Exercise: setting the density of states near the Fermi level of ZrTiN2 (P-6m2) by changing the thickness of a film with (11-20) faces

Here the task is to tune the thickness of a film with (11-20) faces until the density of states near the Fermi level of ZrTiN2 (P-6m2) is 0.568 states/eV per atom, within 0.006 states/eV per atom. The runs are done with LDA in VASP 6.6.1. The crystal structures had been relaxed with PBE before these calculations. Keep in mind that runs exist for 4.6, 6.2, 7.7 and 9.2 Å only.

We start at 4.6 Å and get 0.682 states/eV per atom. With 7.7 Å, the next run gives 0.554 states/eV per atom. This is the only direction left, because the first run used the last setting at one end of the range and its value was too high. We know the target lies between the results at 4.6 Å and 7.7 Å. So we calculate at 6.2 Å, between these two, and obtain 0.568 states/eV per atom. The result is within the tolerance, and the search is finished after three runs.